The target is a band gap of 0.56 eV with a tolerance of 0.03 eV, among 8 crystals that contain germanium. Calculations use G0W0@PBEsol in VASP 6.6.1, one candidate at a time. Before these calculations, the structures were relaxed with rev-vdW-DF2. The mean atomic mass of each candidate is known in advance and given below.

| candidate | structure | mean atomic mass (u) |
|---|---|---|
| GeSnO2 | P4mm | 56 |
| GeSnS2 | P2_1/m | 64 |
| Ge4TeSe2S | Pm | 76 |
| GeTe | Cmcm | 100 |
| Ge2As2Te5 | P-3m1 | 104 |
| Ge3SnS4 | Pm | 58 |
| ScGe2SbSe5 | P3m1 | 79 |
| ScGe2SbS5 | P3m1 | 52 |

Earlier calculations on crystals that contain germanium show mean atomic masses and band gaps mostly moving in opposite directions: a higher mean atomic mass tends to come with a smaller band gap. The search relies on this.

1. For GeSnO2, the first candidate, the calculated band gap is 1.23 eV.
2. The last result is above the target, so GeTe follows, whose mean atomic mass of 100 u is higher. It yields 0.50 eV.
3. The value is too low. Moving to a lower mean atomic mass, we take ScGe2SbSe5, whose mean atomic mass is 79 u, and obtain 0.88 eV.

The search is complete without a hit. Its guiding rule, applied to the results, places the mean atomic mass of the wanted crystal between 79 u and 100 u. All untried candidates fall outside this window. The closest value, 0.50 eV, was found for GeTe.